Target for KF (rock salt): a density of 3.6 g/cm³, within 0.1 g/cm³. I vary the share of K replaced by Rb and calculate each setting with rSCAN in GPAW. I can only run the calculations at 0, 25, 50, 75 and 100 %.

At 0 % the first run gives 2.6 g/cm³. The first run already sat at an end of the available settings and gave a value that is too low. Only one direction is left to try. I took 25 %, which gives 3.0 g/cm³. The step went the right way but fell short. At 50 %, further on, I get 3.3 g/cm³. Taking the last two points as a straight line puts the target at roughly 75 %, so I go to 75 %, the nearest setting. It gives 3.6 g/cm³. Close enough to 3.6 g/cm³. I stop the search after four runs.